Selecting a crystal by band gap among films with (010) faces that contain nitrogen

Target: a band gap of 1.0 eV within 0.1 eV. Candidates: 11 films with (010) faces that contain nitrogen. Calculations: PBE, VASP 6.6.1, one at a time. The table lists the mean nearest-neighbour distance of each candidate as obtained in earlier calculations.

| candidate | crystal structure | film | mean nearest-neighbour distance (Å) |
|---|---|---|---|
| Ga2InN3(010) | Imm2 | 15.0 Å | 1.9760 |
| Nb3CN2(010) | Immm | 4.4 Å | 2.1484 |
| AlGa2As2N(010) | Imm2 | 3.8 Å | 2.1561 |
| GaInN2(010) | Cm | 5.1 Å | 1.9677 |
| Sc3InN4(010) | C2/m | 8.1 Å | 2.1574 |
| LiNO2(010) | Imm2 | 12.9 Å | 1.4845 |
| Hf3CN2(010) | Immm | 4.6 Å | 2.2031 |
| Al2GaInN4(010) | Cm | 4.9 Å | 1.8839 |
| ZrHfN(010) | Cmmm | 11.5 Å | 2.2270 |
| Ti5C2N3(010) | Immm | 8.5 Å | 2.0620 |
| GeSnN2(010) | Ima2 | 7.8 Å | 1.9237 |

Among films with (010) faces that contain nitrogen, a larger mean nearest-neighbour distance has mostly gone with a smaller band gap in earlier results. The choice of candidate follows this trend.

First candidate: Ti5C2N3(010), with a band gap of 0.0 eV.

Below the target, so the choice moves to a smaller mean nearest-neighbour distance. Al2GaInN4(010) (1.8839 Å) gives 1.0 eV.

This crystal is the one sought, and the search ends.